**Locating a target band gap among crystals that contain caesium**

The question is which of 10 crystals that contain caesium has a band gap of 8.16 eV, within 0.30 eV. The band gap is calculated with G0W0@PBE in VASP, one candidate at a time. All structures used here had previously been relaxed with PBEsol. The mean atomic mass of each candidate is already known and is listed below.

```
candidate  structure  mean atomic mass (u)
CsK2Sb       Heusler                  83.2
CsKF2         P4/mmm                  52.5
Cs2SnCl6       Fm-3m                  66.4
Cs2SnBr6       Fm-3m                  96.0
Cs2NaYCl6      Fm-3m                  59.0
Cs2SiF6        Fm-3m                  45.3
Cs2GeCl6       Fm-3m                  61.2
Cs2SnF6        Fm-3m                  55.4
Cs2SnPbI6     P4/mmm                 135.3
Cs2TaNbO6      Fm-3m                  63.6
```

Since earlier results for crystals that contain caesium mostly pair a higher mean atomic mass with a smaller band gap, the search is steered accordingly. The first candidate is Cs2SnF6, with a band gap of 9.60 eV. Since the result lies above the target, the next candidate should have a higher mean atomic mass. The choice is Cs2SnCl6 (66.4 u), giving 5.15 eV. A straight line through the two latest results suggests a mean atomic mass near 59.0 u. The remaining crystal closest to it is Cs2NaYCl6 (59.0 u), with a result of 8.00 eV. The crystal sought is thus found, its value meeting the target of 8.16 eV within the tolerance.